At which biaxial strain in the (001) plane does the volume per atom of Si3SnO8 (C2) reach 14.1 Å³, within 0.1 Å³? Calculations with rigid-ion Morse in LAMMPS 22 Jul 2025 answer the question. Calculations are available only at -3.6, -2.4, -1.2 and 0 %.

At 0 %, the first calculation gives 14.8 Å³. So far the value is too high. It is known that stretching a crystal usually gives it more volume, and this points to -2.4 % as the next setting. The calculation there gives 14.1 Å³. The result is within the tolerance, and with that the search is complete after two runs.